### Finding a crystal with a given maximum zone-centre phonon frequency without LO shift among crystals of space group I-42d

The question is which of 10 crystals of space group I-42d has a maximum zone-centre phonon frequency without LO shift of 759 cm⁻¹, within 20 cm⁻¹. It is answered by calculating the maximum zone-centre phonon frequency without LO shift of the candidates one by one, with MACE-MPA-0 in MACE 0.3.16. For each candidate, the mean nearest-neighbour distance has been calculated before. The values are as follows.

| candidate | mean nearest-neighbour distance (Å) |
|---|---|
| B2SeC | 1.795 |
| In2AsP | 2.608 |
| GaAuS2 | 2.376 |
| InAgSe2 | 2.656 |
| ZnSnSb2 | 2.708 |
| AuBS2 | 2.105 |
| AlAgSe2 | 2.492 |
| GeSe2 | 2.398 |
| GaAgSe2 | 2.516 |
| BePbN2 | 1.898 |

For crystals of space group I-42d, the mean nearest-neighbour distance and the maximum zone-centre phonon frequency without LO shift have mostly moved in opposite directions in earlier results: a larger mean nearest-neighbour distance went with a lower maximum zone-centre phonon frequency without LO shift. The next candidate is chosen on this basis.

The search is started with AuBS2. Its maximum zone-centre phonon frequency without LO shift comes out as 471 cm⁻¹. The value is too low. The next candidate is therefore B2SeC, whose mean nearest-neighbour distance of 1.795 Å is smaller, and 753 cm⁻¹ is found for it. This result lies within the tolerance, and the search among the crystals is stopped here after two runs.